### Screening crystals that contain sulfur for a given maximum zone-centre phonon frequency without LO shift

The aim is to find, among 9 crystals that contain sulfur, a crystal whose maximum zone-centre phonon frequency without LO shift is 383.40 cm⁻¹ within 3.00 cm⁻¹. Each candidate is calculated in turn with r2SCAN in the unnamed code. The table lists the volume per atom for each candidate, taken from earlier calculations.

| candidate | structure | volume per atom (Å³) |
|---|---|---|
| AgGaS2 | R3m | 19.074 |
| Mg2GaAgS4 | I-42m | 22.109 |
| FeRuS4 | P2/m | 14.491 |
| KInS2 | I4/mcm | 25.628 |
| BaSrCu2S2F2 | P4mm | 17.864 |
| ZnCd3S4 | P3m1 | 23.900 |
| ZrSn3S8 | R-3m | 23.831 |
| CrAgS2 | R3m | 18.320 |
| CdHgSeS | Pmm2 | 27.402 |

The choice rests on earlier results for crystals that contain sulfur, in which a larger volume per atom mostly comes with a lower maximum zone-centre phonon frequency without LO shift.

Calculated first, CdHgSeS gives a maximum zone-centre phonon frequency without LO shift of 248.92 cm⁻¹. That lies below the target. Choosing a smaller volume per atom leads to CrAgS2, at 18.320 Å³, which gives 384.60 cm⁻¹. This crystal meets the target within the tolerance, which ends the search.